How the biaxial strain in the (001) plane is chosen to give MgF2 (rutile) a wanted strain normal to the plane

In this example, the biaxial strain in the (001) plane is sought at which the strain normal to the plane of MgF2 (rutile) reaches 1.3 %, within 0.1 %. The question is answered by calculations with PBE in VASP. The choice of settings is limited, since a run can be set up only at -2, -1, +1 and +2 %.

A value of −0.6 % is found in the first run, which is made at +1 %.

A value that is too low has been obtained. As a crystal that is stretched in a plane usually gets thinner across it, the next run is made at −1 %. This run yields 0.6 %.

From the last two runs, a straight line gives about −2.2 % for the target. The closest available setting, −2 %, is chosen, and 1.3 % is found.

This is within the tolerance, so the search is complete.